### The biaxial strain in the (100) plane at which NbRu3O8 (Cmmm) reaches the wanted strain normal to the plane

I looked for the biaxial strain in the (100) plane at which NbRu3O8 (Cmmm) has a strain normal to the plane of 1.441 %, within 0.100 %. The runs used GFN1-xTB in tblite 0.8.0. We can only run it at -2, -1, +1 and +2 %.

First I tried +2 %. The result was −1.113 %. We are too low at this point. It is known that a crystal that is stretched in a plane usually gets thinner across it. That points to +1 %, which gives −0.583 %. Drawing a straight line through the last two points gives about −2.8 %. The closest I could run was −2 %, which gave 1.419 %. This lies within the tolerance of the target. The search took three runs.